The target for CoNi3Si8 (Cmmm) is a density of 4.93 g/cm³, within 0.01 g/cm³. The setting to find is the biaxial strain in the (010) plane, and r2SCAN calculations in VASP are used for it. Calculations can be done at 0, +0.75, +1.5 and +2.25 % and at no other setting.

Run one is at +2.25 % and yields 4.90 g/cm³. The value so far is too low. Since stretching a crystal usually lowers its density, the next setting to try is +1.5 %. It gives 4.93 g/cm³. That matches 4.93 g/cm³ within the tolerance, so no more runs are needed.